### Screening crystals of two elements for a target maximum zone-centre phonon frequency without LO shift

I looked for a maximum zone-centre phonon frequency without LO shift of 568.8 cm⁻¹, within 40.0 cm⁻¹, among 13 crystals of two elements. Each candidate was calculated in turn, using LDA in Quantum ESPRESSO. Here is the mean nearest-neighbour distance of each candidate from earlier calculations.

| candidate | structure | mean nearest-neighbour distance (Å) |
|---|---|---|
| TeSe | P3_221 | 2.685 |
| BN | wurtzite | 1.549 |
| GeO2 | Fd-3m | 1.709 |
| OsP2 | Pnnm | 2.265 |
| HfSe2 | CdI2 type | 2.635 |
| TiO2 | I4_1/amd | 1.914 |
| HgS | wurtzite | 2.517 |
| ZrP | rock salt | 2.601 |
| AlSb | zinc blende | 2.644 |
| HfO2 | P4_2/nmc | 2.059 |
| KF | rock salt | 2.578 |
| MoS2 | P6_3/mmc | 2.380 |
| RbBr | CsCl type | 3.433 |

The choice follows a trend seen for crystals of two elements: where the mean nearest-neighbour distance is larger, the maximum zone-centre phonon frequency without LO shift is mostly lower.

The first run was for KF. It gave a maximum zone-centre phonon frequency without LO shift of 211.9 cm⁻¹. The result was below the target. So I went to a smaller mean nearest-neighbour distance and chose HfO2 (2.059 Å). That gave 681.0 cm⁻¹. A straight line through the two latest results hits the target at a mean nearest-neighbour distance of about 2.183 Å. The best match left is OsP2, at 2.265 Å, and it gave 542.7 cm⁻¹. That matches 568.8 cm⁻¹ within the tolerance. This is the one. It took three runs.